Calculations with r2SCAN, run in the unnamed plane-wave code, were used to find the share of S replaced by Te that brings the effective electron mass of Mg2ZnHgS4 (I-42m) to 0.177 mₑ, allowing a deviation of 0.004 mₑ. Calculations for this entry are available only at 0, 25, 50, 75 and 100 %.

The search begins at 75 %, where the result is 0.155 mₑ. That falls short of the target, but one run alone does not reveal the direction to take. A second run at 50 % yields 0.175 mₑ. The value is close enough to the target of 0.177 mₑ, which ends the search after two runs.